The target was a maximum gap near the Fermi level of 1.66 eV, with a tolerance of 0.08 eV, and the candidates were 13 point defects in crystals that contain aluminium. Each run used r2SCAN in VASP 6.6.1 and covered a single candidate.

The table below lists the distance to the site's neighbours of each candidate, taken from earlier calculations.

| candidate | crystal structure | defect | mean distance to neighbours (Å) |
|---|---|---|---|
| GaAlN2 | Cm | C-doped, cell of 24 atoms | 1.972 |
| Sc2AlInN4 | Cm | 12.5% Hf | 2.218 |
| Al3GaSb4 | R3m | Ge-doped, cell of 32 atoms | 2.485 |
| ScAl2InN4 | I-4 | Pb-doped, cell of 32 atoms | 2.307 |
| AlGa5As6 | Pm | Si-doped, cell of 24 atoms | 2.417 |
| Al2GaIn2Sb5 | Imm2 | 10% Sn | 2.660 |
| ScAl3O6 | R3 | Ca-doped, cell of 40 atoms | 2.280 |
| AlInCu2O4 | P2/m | N-doped, cell of 32 atoms | 1.974 |
| AlIn3N4 | Pm | O-doped, cell of 32 atoms | 2.139 |
| Sc5AlN6 | P2/m | Se-doped, cell of 24 atoms | 2.458 |
| Al2CS | R3m | 14.3% As | 2.380 |
| YAlO3 | R32 | 8.33% N | 2.105 |
| Ba2AlSbO6 | Fm-3m | Zn-doped, cell of 40 atoms | 2.079 |

Earlier data on point defects in crystals that contain aluminium showed a larger distance to the site's neighbours mostly paired with a smaller maximum gap near the Fermi level. The next candidate was chosen with this in mind.

A first run was made for Zn-doped Ba2AlSbO6, giving 2.30 eV. Since the last result was too high, a candidate with a larger distance to the site's neighbours was taken. For Sc2AlInN4 with 12.5% Hf (2.218 Å), 1.65 eV was obtained. The value was close enough to 1.66 eV, and the search stopped with this crystal.